## The pressure that gives ZrTaWN3 (P3m1) a chosen volume per atom

The search varies the pressure until the volume per atom of ZrTaWN3 (P3m1) matches 10.52 Å³ within 0.03 Å³, using PET-OMAD-S in UPET. Only the settings 0, 5, 10 and 20 GPa are available for this search.

A first run at 0 GPa returns 10.70 Å³. So far the result is too high, and pressure lowers the volume per atom. The next run therefore uses 5 GPa and yields 10.52 Å³. This lies within the tolerance, so the search stops here.